Calculations with r2SCAN in VASP are made one candidate at a time to find which of 9 crystals of space group P4/mmm has a transverse speed of sound of 2.1 km/s, within 0.1 km/s. For every candidate, the mean atomic mass is known in advance, as listed here.

```
candidate   mean atomic mass (u)
SrCa2AsBr3                    69
Pb2TeSe                      155
HfTiC2                        63
Pt2SeS                       125
K4SeS                         45
CsGeI2F                       96
BaTaPO2                       76
ZrMoC2                        53
MnIn2                         95
```

Earlier results for crystals of space group P4/mmm show that a higher mean atomic mass mostly comes with a lower transverse speed of sound. This trend guides the choice of candidates. First, Pb2TeSe is calculated. Its transverse speed of sound is 1.9 km/s. Too low. Moving to a lower mean atomic mass, the next candidate is Pt2SeS (125 u), with a result of 1.8 km/s. Against the rule of thumb, Pt2SeS moved the result away from the target. The mean atomic mass is therefore not the only factor, and the search goes on. Since the value falls short of the target, a crystal with a lower mean atomic mass is chosen next. This is CsGeI2F, at 96 u, which gives 1.8 km/s. This is below the target, so the next candidate has a lower mean atomic mass: MnIn2, with a mean atomic mass of 95 u. It gives 2.1 km/s. This lies inside the tolerance, which identifies this crystal as the one sought.